We ask at which pressure the band gap of SnO (Cmce) reaches 1.056 eV within 0.030 eV, and answer this with rev-vdW-DF2 calculations in VASP 6.6.1. We compute this quantity only at 0, 2, 4 and 6 GPa.

The first run, at 0 GPa, gives 1.330 eV. The search starts at one end of the range, where the value turns out too high. The remaining settings all lie on one side, and the run with 4 GPa returns 1.008 eV.

Since the results at 0 GPa and 4 GPa bracket the target, we choose 2 GPa, between them, and obtain 1.133 eV. The neighbouring settings 2 GPa and 4 GPa bracket the target of 1.056 eV, yet both results lie outside the tolerance. Setting 4 GPa comes closest at 1.008 eV. Linear interpolation between the two places the target near 3.2 GPa.